You want to know what pressure brings the minimum direct gap of Ba2ZrSnO6 (Fm-3m) to 4.452 eV, give or take 0.020 eV. I find out with PBEsol in FLEUR MaX-R8.1. The structures come from an earlier relaxation with r2SCAN, not with the method used here. The available runs cover 0, 1.5, 3 and 4.5 GPa, with nothing in between.

At 0 GPa, the first run comes out at 4.133 eV. A value below the target came from the very first run, which used an extreme setting. Only the settings on the opposite side are left, and 1.5 GPa is tried next, giving 4.238 eV. The linear estimate from the last two runs puts the target at about 4.6 GPa. At 4.5 GPa, the closest setting I can use, the value is 4.440 eV. That result is close enough to 4.452 eV, and the search ends after three runs.